The task is to find the strain along [001] under uniaxial stress at which MgIn (P4/mmm) has a volume per atom of 24.16 Å³. A deviation of 0.01 Å³ is allowed. Each run is a calculation with PBE, done in CP2K. Calculations are available only at -1.5, -1, -0.5 and 0 %.

First, a run at -0.5 %. This gives 24.23 Å³. We have a value that is too high. It is known that stretching a crystal usually gives it more volume. This points to -1.5 % as the next setting. That run gives 24.10 Å³. Draw a straight line through the last two results. It meets the target near -1.04 %. We run at -1 %, the closest setting. The result is 24.16 Å³. This value is close enough to the target of 24.16 Å³. The search stops here.